The question here is which biaxial strain in the (001) plane brings the volume per atom of GaP (zinc blende) to 20.39 Å³, within 0.03 Å³. We answer it with r2SCAN calculations in GPAW. Only -2.25, -1.5, -0.75 and 0 % are available as settings for the runs.

We start at 0 % and get 20.56 Å³. With the current value too high, we can use a simple physical fact. Stretching a crystal usually gives it more volume. Following this, the search moves to -1.5 % and obtains 20.21 Å³. The last two runs, joined by a straight line, reach the target at roughly -0.73 %. So the next run is at -0.75 %, the nearest setting available, giving 20.39 Å³. That is close enough, and the search ends.